## Finding the share of Sb replaced by P that gives GaAlSb2 (Cm) its wanted lattice parameter c

At which share of Sb replaced by P does the lattice parameter c of GaAlSb2 (Cm) reach 13.25 Å, within 0.08 Å? Calculations with SevenNet-0 in SevenNet 0.13.0 answer this. The available runs use 0, 25, 50, 75 and 100 %, and nothing lies in between.

A first run at 50 % returns 13.61 Å. The result lies above the target, and one run leaves the direction open. We therefore calculate at 75 % and find 13.30 Å. This meets the target of 13.25 Å within the tolerance, after two runs in total.